### Matching a wanted formation energy among crystals that contain vanadium

Which of 10 crystals that contain vanadium has a formation energy of -2.2647 eV/atom, within 0.0800 eV/atom? To find out, the formation energy is calculated with r2SCAN in VASP, one candidate at a time.

The table shows the mean nearest-neighbour distance for every candidate, taken from earlier calculations.

| candidate | structure | mean nearest-neighbour distance (Å) |
|---|---|---|
| VNi2Si | Pmc2_1 | 2.3033 |
| NbVPC | R3m | 2.2226 |
| Li2VBiO6 | P4/m | 1.9905 |
| VZnO3 | Cmcm | 1.8218 |
| TiVSiGe | Pmmm | 2.5334 |
| TaVBi2O8 | I-4m2 | 1.8858 |
| Nb3V2N5 | Cm | 2.1393 |
| HfV3N4 | I4/mmm | 2.0869 |
| Nb2VN3 | C2/m | 2.1231 |
| VW2Si4Ge2 | C2/m | 2.5857 |

Among crystals that contain vanadium, a larger mean nearest-neighbour distance has mostly gone with a higher formation energy in earlier results, and the search uses this to pick candidates.

The search starts with Nb3V2N5, whose formation energy turns out to be -1.3350 eV/atom.

The result is too high. Aiming lower, we pick a candidate with a smaller mean nearest-neighbour distance, namely VZnO3 with 1.8218 Å, and obtain -2.2595 eV/atom.

This is the crystal the search was looking for, found after two runs.